At which strain along [11-20] under uniaxial stress does the density of Nb4VC2N3 (P-6m2) equal 7.60 g/cm³, within 0.01 g/cm³? PET-MAD-S 1.6 calculations in UPET are used to answer this. Runs are available at -2.25, -1.5, -0.75 and 0 % and at no intermediate or further settings.

A first run at 0 % results in 7.55 g/cm³. It is known that stretching a crystal usually lowers its density. With the current value too low, this points to -0.75 % as the next setting. The run gave 7.59 g/cm³. Since this is close enough to 7.60 g/cm³, the search is complete.